Runs with PBE in VASP 6.6.1 determine at which biaxial strain in the (0001) plane the volume per atom of Al3GaO6 (R3) comes to 8.77 Å³, within 0.03 Å³. Only the settings -2.4, -1.2, 0, +1.2 and +2.4 % are accessible to the calculations.

The run at 0 % comes first and gives 9.08 Å³. Because stretching a crystal usually gives it more volume, a value that is too high points to the next setting, −2.4 %. It gives 8.76 Å³. The result is within tolerance, which ends the search after two runs.